# The pressure at which AlAs (zinc blende) reaches a given volume per atom

At what pressure does the volume per atom of AlAs (zinc blende) come to 22.677 Å³, within 0.050 Å³? This is answered by calculations with r2SCAN, carried out in GPAW. Calculations exist at 0, 1, 2 and 4 GPa. Settings in between were not run.

A first run is made at 0 GPa. It gives 22.947 Å³. So far the value is too high. It is known that pressure lowers the volume per atom. This points to 2 GPa as the next setting, and the run there gives 22.384 Å³. A linear estimate from the last two runs gives about 1.0 GPa. The next run is therefore at 1 GPa, the nearest available setting, and the result is 22.656 Å³. The result is within the tolerance, so the search stops here.